Task: among 13 crystals of space group P-4m2, identify one whose band gap is 0.72 eV to within 0.07 eV. The band gap is obtained with r2SCAN calculations in the unnamed plane-wave code, one crystal at a time.

We begin with the formation energy of each candidate, known from earlier calculations.

```
candidate   formation energy (eV/atom)
HfGeO4                           −2.52
Ga3AlAs4                         −0.50
Al3CuP2Te2                       −0.55
Ni2AsBr                          −0.05
In2SbN                            0.19
Al3CuP2Se2                       −0.75
Fe3Cu3Sb2                         0.20
CaZnO2                           −2.27
La2AgAuSb4                       −0.87
HfTiO4                           −3.43
Ga3CuP2S2                        −0.61
Al3CuP2S2                        −0.85
In3AsP2                          −0.38
```

Among crystals of space group P-4m2, a higher formation energy has mostly gone with a smaller band gap in earlier results, and we use this to choose.

1. Candidate 1 is In2SbN, with a band gap of 0.00 eV.
2. The result is too low, so a crystal with a lower formation energy comes next: Al3CuP2Se2, with a formation energy of −0.75 eV/atom. It gives 1.20 eV.
3. A linear estimate from the last two results gives a formation energy of roughly −0.37 eV/atom. The closest remaining candidate is In3AsP2, at −0.38 eV/atom, which gives 0.68 eV.

The result agrees with the target of 0.72 eV within the tolerance, so this is the crystal sought.